### Crystals that contain silver screened by band gap

The aim is to find, among 10 crystals that contain silver, one with a band gap of 2.06 eV, within 0.08 eV. Candidates are calculated one after another with HSE06 in VASP. The structures were relaxed with a different method, PBEsol, before these calculations.

The table below gives the mean atomic mass of each candidate, known in advance.

```
candidate               mean atomic mass (u)
CuAgO (Cmme)                           62.47
Cs2AgSbCl6 (P4/mmm)                    70.81
TlAgGe2O6 (R-3)                        55.35
Cs2InAgBr2Cl4 (I4/mmm)                 79.01
MnIn2AgSeS3 (Cm)                       70.95
Cs2GaAgF6 (Fm-3m)                      55.74
RbHfAgTe3 (P2_1/m)                    125.77
KAgO2 (P2_1/c)                         44.74
Ag3BiSe4 (C2/m)                       106.06
LiAgPbN2 (P-4m2)                       70.00
```

For crystals that contain silver, earlier results show that the band gap is mostly smaller where the mean atomic mass is higher. This helps in choosing which candidate to try.

The first candidate is MnIn2AgSeS3. Its band gap comes out as 0.00 eV. Since the value is too low, KAgO2 is chosen next for its lower mean atomic mass, 44.74 u. It gives 2.03 eV. This crystal meets the target, which ends the search after two runs.